**Crystals of space group C2/m: search for a crystal with the required volume per atom**

The objective was a volume per atom of 10.69 Å³, within 0.40 Å³, from one of 16 crystals of space group C2/m. Candidates were calculated one after another in VASP with PBE+U.

The candidates and their known mean atomic mass were as follows.

\begin{tabular}{lr}
\hline
candidate & mean atomic mass (u) \\
\hline
Li6Mn5SbO12 & 26.3 \\
Gd2DyGa9Au2 & 107.0 \\
KNa7Co2O6 & 25.9 \\
Li4TiFe3O8 & 23.2 \\
GdAgW2O8 & 63.4 \\
Rb2LiNi3F12 & 32.3 \\
LuMn6FeO12 & 37.6 \\
Sr2Mg2FeF10 & 31.3 \\
V4Sb2O11 & 36.7 \\
K2Ta6VO18 & 55.7 \\
Ba3Nb2CoO9 & 53.4 \\
Cs2Cr2Bi2O7 & 69.2 \\
KHf2CoF11 & 44.3 \\
FeWSn2O6 & 57.3 \\
Li2Mn3CoO8 & 26.1 \\
RbFeCoF6 & 34.9 \\
\hline
\end{tabular}

The choice was guided by earlier results for crystals of space group C2/m, among which a higher mean atomic mass mostly went with a larger volume per atom. The first candidate was V4Sb2O11, with a volume per atom of 12.17 Å³. With the result too high, the search moved to a lower mean atomic mass: Li6Mn5SbO12 (26.3 u), which gave 10.87 Å³. The result met the target of 10.69 Å³ within the tolerance, so this was the crystal being sought.